In this example we search among 9 films with (0001) faces that contain gold. The goal is a surface energy of 1.119 J/m², within 0.008 J/m². We run PBEsol calculations in VASP, one candidate after another. For each candidate, the mean nearest-neighbour distance has been calculated before. These values are collected below.

| candidate | crystal structure | film | mean nearest-neighbour distance (Å) |
|---|---|---|---|
| LaAu3(0001) | P6_3/mmc | 9.4 Å | 2.941 |
| AgAu2(0001) | CdI2 type | 21.1 Å | 2.863 |
| InAu3O2(0001) | R-3m | 10.1 Å | 2.079 |
| Ga2InAu2(0001) | P6_3/mmc | 19.3 Å | 2.634 |
| Au(0001) | P6_3/mmc | 12.0 Å | 2.866 |
| Mg2Au3(0001) | P-3m1 | 16.8 Å | 2.704 |
| Mg3Au(0001) | P6_3/mmc | 8.5 Å | 2.745 |
| CuAu2(0001) | P-3m1 | 6.6 Å | 2.648 |
| Ag3Au(0001) | P6_3/mmc | 11.8 Å | 2.860 |

Earlier results for films with (0001) faces that contain gold show a trend. Those with a larger mean nearest-neighbour distance mostly have a higher surface energy. We use this to guide our choice.

1. We start with Au(0001). The calculation gives 0.938 J/m².
2. The value lies below the target. The next candidate should have a larger mean nearest-neighbour distance. LaAu3(0001) has 2.941 Å, and it gives 1.116 J/m².

This is the crystal we were looking for. The search stops here.